Objective: find the biaxial strain in the (0001) plane at which the volume per atom of Ge2TeS (R3m) reaches 23.69 Å³ within 0.02 Å³. Each run is a rev-vdW-DF2 calculation in Quantum ESPRESSO. Runs are available only at the following settings: -0.75, 0, +0.75 and +1.5 %.

Starting at 0 %, the result is 23.83 Å³. The current result is too high. It is known that stretching a crystal usually gives it more volume. Accordingly, -0.75 % is chosen next. Result: 23.68 Å³. The tolerance is met. No further runs are made. An interpolated estimate for reaching exactly 23.69 Å³ is -0.700 %.